A wanted density for Al (fcc): finding the right share of Al replaced by Ni

In this example, the share of Al replaced by Ni is sought at which the density of Al (fcc) reaches 4.38 g/cm³, within 0.30 g/cm³. The question is answered by calculations with EAM in LAMMPS. Calculations can be run only at the following settings: 0, 25, 50, 75 and 100 %.

To begin with, a calculation is made at 75 %. It gives 7.65 g/cm³. This value is too high. From a single run it cannot be told in which direction to go, so a second run is made at 25 %. It gives 4.22 g/cm³. The difference from the target, 4.38 g/cm³, is now within the tolerance, so the search can be ended. By interpolation between the runs, a value of exactly 4.38 g/cm³ is expected at about 27.3 %.